Finding the strain along [0001] under uniaxial stress that gives FeNi2Pt (R-3m) a target transverse strain

This brief looks for the strain along [0001] under uniaxial stress at which FeNi2Pt (R-3m) has a transverse strain of -0.140 %, to within 0.030 %. The calculations use PBEsol and are run with VASP 6.6.1. For reference, the available settings are -1, -0.5, +0.5 and +1 %, and no others.

The first run, at -1 %, gives 0.275 %. A value that is too high calls for a change of setting, and a crystal that is stretched in one direction usually shrinks across it. The next choice is +0.5 %, with a result of -0.133 %. The value is now close enough to -0.140 %, and the search ends after two runs.